The aim of this part of the work was to locate the biaxial strain in the (11-20) plane for which the in-plane stress of EuZnCdP2 (P3m1) equals -4.1 GPa within a tolerance of 0.4 GPa. The calculations were carried out with PBEsol in VASP 6.6.1. Since runs are possible only at -3, -1.5, +1.5 and +3 %, the answer is restricted to these values.

We began at +1.5 %, where the calculation yields 1.9 GPa.

It is known that more stretching needs more tensile stress. As the current result was too high, this pointed to -1.5 % as the next setting, and the run there gave -2.0 GPa.

A straight line through the last two results reaches the target at about -3.1 %. The nearest available setting is -3 %, which gives -4.3 GPa.

This is close enough to the target of -4.1 GPa to fall within the tolerance, which ended the search.

A complete record of the runs discussed above is given in the table that follows, in the order of their execution.

\begin{tabular}{lr}
\hline
strain (\%) & in-plane stress (GPa) \\
\hline
1.5 & 1.9 \\
-1.5 & -2.0 \\
-3 & -4.3 \\
\hline
\end{tabular}